Find, among 11 crystals that contain antimony, one with a Grüneisen parameter of 0.859 within 0.040. Each candidate is calculated in turn with PBEsol in VASP 6.6.1. From earlier calculations, the candidates have the following values of formation energy.

| candidate | structure | formation energy (eV/atom) |
|---|---|---|
| Sc4NiPd3Sb4 | P-43m | -1.0352 |
| In2SbP | R3m | -0.0818 |
| B4Sb3P | P-43m | 0.2555 |
| InBSb2 | P-4m2 | 0.3977 |
| NiCuSb2 | P-3m1 | -0.1809 |
| Ga3SbP2 | P3m1 | -0.2366 |
| Nb4Fe3RuSb4 | P-43m | -0.4040 |
| Mg2Cu2SnSb | P-4m2 | -0.2497 |
| SrCd2Sb2 | P-3m1 | -0.5003 |
| Li2CuSb | P6_3/mmc | -0.4145 |
| InBSbN | R3m | 0.0759 |

Guide: in earlier results for crystals that contain antimony, the Grüneisen parameter is mostly smaller where the formation energy is higher.

The search begins with Li2CuSb, giving 1.005.

Since the value is too high, Mg2Cu2SnSb follows, its formation energy being higher at -0.2497 eV/atom. It yields 1.716.

The result for Mg2Cu2SnSb moved away from the target, against the rule of thumb, so formation energy is not all that counts. The search goes on. To bring the value down, we choose a higher formation energy. InBSb2 has 0.3977 eV/atom and gives 0.672.

By a straight line through the last two points, the target needs a formation energy near 0.2817 eV/atom. B4Sb3P, with 0.2555 eV/atom, is closest among the rest and yields 0.838.

This crystal meets the tolerance and ends the search.